Looking for a crystal with a chosen maximum zone-centre phonon frequency without LO shift among crystals that contain magnesium

In this part I wanted to find out which of 12 crystals that contain magnesium has a maximum zone-centre phonon frequency without LO shift of 733.60 cm⁻¹, within 20.00 cm⁻¹. I calculated the maximum zone-centre phonon frequency without LO shift for one candidate at a time with PET-OMat-S in UPET.

I started from earlier calculations of the bulk modulus, which I collected for all candidates in this table:

```
candidate    structure  bulk modulus (GPa)
MgAg2SiS4       Pmn2_1                55.2
MgZn4S5            R3m                66.0
LiMgSb          P6_3mc                29.9
CaMg2P2          P-3m1                56.5
MgGeN2           I-42d               143.5
Mg3BeO4          I-42m               130.8
MgHfCu2O4        P-6m2               132.0
Sr2MgS3          P-3m1                54.3
Mg3Zn2CdTe6       P3m1                36.6
Mg4CdSe4S         Imm2                46.5
Mg2Re2O7         Fd-3m               151.2
Mg6TeSeS4         P3m1                47.5
```

For crystals that contain magnesium, earlier results suggest that the maximum zone-centre phonon frequency without LO shift is mostly higher when the bulk modulus is higher. I used this rule to pick candidates.

The search started with Mg6TeSeS4, whose maximum zone-centre phonon frequency without LO shift turned out to be 382.87 cm⁻¹. The value was too low. I therefore picked MgGeN2, with a higher bulk modulus of 143.5 GPa, and got 708.54 cm⁻¹. The straight line through the two most recent results meets the target at a bulk modulus of about 150.9 GPa. The nearest candidate still left was Mg2Re2O7 (151.2 GPa), which gave 737.71 cm⁻¹. I took this crystal as the answer, having made three runs.